At which biaxial strain in the (001) plane does W3Mo (Fm-3m) reach a volume per atom of 15.506 Å³, within 0.040 Å³? Runs with EAM in LAMMPS 22 Jul 2025 answer this. Runs are possible only at -2, -1, 0, +1 and +2 %.

Run 1: 0 %, result 15.895 Å³.

As stretching a crystal usually gives it more volume, a value that is too high calls for a step toward -2 %. That run gives 15.519 Å³.

Close enough to the target of 15.506 Å³. Search finished.